# Mean nearest-neighbour distance among crystals of space group R-3m

The search looked for a mean nearest-neighbour distance of 3.067 Å, within 0.040 Å, among 10 crystals of space group R-3m. Each candidate was calculated in turn in VASP at the PBEsol level.

For all candidates, the mean atomic mass was known beforehand:

| candidate | mean atomic mass (u) |
|---|---|
| RbSmS2 | 75.0 |
| Zr3Hf4N7 | 77.5 |
| Na5BrCl4 | 33.7 |
| GeC | 42.3 |
| Sn5Te4Se | 118.3 |
| KPt2Se3 | 111.0 |
| ScAl2CNO | 23.5 |
| AlIn | 70.9 |
| Y6AlGaC2 | 65.4 |
| Sc5Al3N8 | 26.1 |

For crystals of space group R-3m, earlier results indicated that the mean nearest-neighbour distance was mostly larger where the mean atomic mass was higher. This rule guided the search. The calculation for GeC, the starting candidate, gave 1.778 Å. To raise the value, Sn5Te4Se was calculated next, its mean atomic mass being 118.3 u and thus higher. The result was 3.096 Å. With this result the crystal sought was found, and no further candidates were calculated.